Calculations with EAM in LAMMPS 22 Jul 2025 determine the strain along [001] under uniaxial stress at which the mean nearest-neighbour distance of FeCo (Amm2) comes to 2.4397 Å, within 0.0005 Å. Runs are available only at -1.5, -1, -0.5 and 0 %.

The run at −1 % comes first and gives 2.4432 Å. It is known that stretching a crystal usually moves its atoms apart. The value so far being too high, −1.5 % was chosen next and gave 2.4394 Å. The target of 2.4397 Å is met within the tolerance, and the search is complete. By interpolation, the value of exactly 2.4397 Å corresponds to about −1.461 %.